Finding a crystal with a required band gap among crystals of four elements

Our question is which of 13 crystals of four elements has a band gap equal to 1.98 eV, within a tolerance of 0.10 eV. We answer it by calculating one candidate at a time, with r2SCAN+rVV10 in the unnamed code.

For each candidate, the formation energy is known from earlier calculations and is shown below.

```
candidate   structure  formation energy (eV/atom)
Ba2TaAsO6       Fm-3m                       -2.75
Sr2MgMoO6        I4/m                       -2.96
K3NaTe2O8       P-3m1                       -1.55
AgBP2S6            C2                       -0.24
Al2In4Sb5P       P3m1                       -0.21
TiNi4SiO8       F-43m                       -2.07
Li2MgNb2O7     I4/mmm                       -2.65
Li2WPbO6         P4/m                       -1.79
SrCaCu2P2       P-3m1                       -0.98
Si3GeSn2C6      P-62m                        0.84
In8WSe6S         P3m1                       -0.33
NbPtSe2S2        C2/m                       -0.64
Ba2TiPbO6       Fm-3m                       -2.74
```

It helps to know a trend seen in earlier results for crystals of four elements: a higher formation energy usually comes with a smaller band gap. We rely on this trend when picking candidates. To begin with, we calculate NbPtSe2S2 and find a band gap of 0.00 eV. Because this is too low, the next run is for Ba2TiPbO6, a crystal with a lower formation energy (-2.74 eV/atom). It yields 2.05 eV. Since the value lies within the tolerance, this is the crystal we set out to find. In total the search required two runs.